# How to pick, from point defects in crystals that contain germanium, a crystal with a given change in volume per atom

Here we search among 11 point defects in crystals that contain germanium for a crystal with a change in volume per atom of 0.41 %, give or take 0.07 %. Each candidate is calculated separately with rVV10 in the unnamed plane-wave code.

We can draw on earlier calculations here, since they give the distance to the site's neighbours of every candidate. The table that follows summarizes them.

```
candidate     crystal structure                      defect  mean distance to neighbours (Å)
GaGe2SbTe4Se               P3m1  Bi-doped, cell of 36 atoms                             3.17
GeSb2Te4                    R3m  Na-doped, cell of 49 atoms                             3.11
Ge2SeS                   Pmn2_1   N-doped, cell of 32 atoms                             1.96
Ge7SnSe8                     Cm  Cl-doped, cell of 32 atoms                             2.90
GeSnBi4Te8                 C2/m  Sb-doped, cell of 28 atoms                             3.07
GeSb4Te6S                 P-3m1  Bi-doped, cell of 36 atoms                             3.19
GeAs2Te4                   R-3m                    12.5% Bi                             3.15
Y2Ge2Te5                  P-3m1  Al-doped, cell of 36 atoms                             3.01
Ge2Sb2Te5                 P-3m1  In-doped, cell of 36 atoms                             3.13
GeSnO2                   P4/nmm   N-doped, cell of 32 atoms                             2.05
GeSb2Te2S2                  R3m                    12.5% Cl                             3.18
```

We can let earlier results guide the search. Among point defects in crystals that contain germanium, those with a larger distance to the site's neighbours have mostly also shown a larger change in volume per atom. For GeSb2Te2S2 with 12.5% Cl, the first candidate, the result is −0.75 %. That falls short of the target, so we move to a larger distance to the site's neighbours and calculate Bi-doped GeSb4Te6S (3.19 Å). The result is 0.45 %. That is close enough to 0.41 %, which makes this crystal the one we wanted. We needed two runs to find it.